A crystal with a band gap of 0.50 eV within 0.06 eV is sought among 8 crystals that contain indium. The calculations, performed one candidate at a time, employ PBE in VASP.

For each candidate, the mean nearest-neighbour distance has been determined in earlier calculations. These values are collected below.

| candidate | structure | mean nearest-neighbour distance (Å) |
|---|---|---|
| InNi6As | P4/mmm | 2.529 |
| Al3In3WO12 | R3 | 1.932 |
| Lu6InAu | Pm-3 | 3.040 |
| Al2GaIn3AsP5 | Cm | 2.442 |
| AlInPt5 | P4/mmm | 2.615 |
| CeIn2PbO6 | R32 | 2.182 |
| Sc2AlInN4 | C2/m | 2.176 |
| BaSrIn4As4 | P-3m1 | 2.861 |

Earlier results for crystals that contain indium show that those with a larger mean nearest-neighbour distance mostly have a smaller band gap. This tendency guides the choice of candidates.

Calculation of the band gap of AlInPt5, the first candidate, gives 0.00 eV.

The value lies below the target. The next candidate, Al2GaIn3AsP5, has a smaller mean nearest-neighbour distance of 2.442 Å and gives 0.92 eV.

A straight line through the last two results places the target at a mean nearest-neighbour distance of about 2.521 Å. Among the remaining candidates, InNi6As (2.529 Å) comes closest and gives 0.00 eV.

After three runs, no crystal satisfying the criterion was identified. The closest result is 0.92 eV for Al2GaIn3AsP5. According to the guiding rule and the data collected, the sought crystal should exhibit a mean nearest-neighbour distance between 2.442 Å and 2.529 Å, and none of the candidates not yet examined lies there.